The lattice parameter c of Ga3InSe3S (P3m1) as a function of pressure

The task is to find the pressure at which Ga3InSe3S (P3m1) has a lattice parameter c of 15.66 Å, to within 0.04 Å. Calculations with PBE+D3(BJ), run in VASP 6.6.1, are used for this. Runs can be carried out at 0, 1, 2, 3 and 4 GPa, and at no other setting.

We begin at 0 GPa, which yields 15.94 Å. So far the value is too high. It is known that pressure usually shortens the lattice parameters. The search therefore moves to 1 GPa, with the result 15.64 Å.

This agrees with the target of 15.66 Å to within the tolerance, which ends the search after two runs. By interpolation between the runs, the exact target of 15.66 Å would lie at about 0.93 GPa.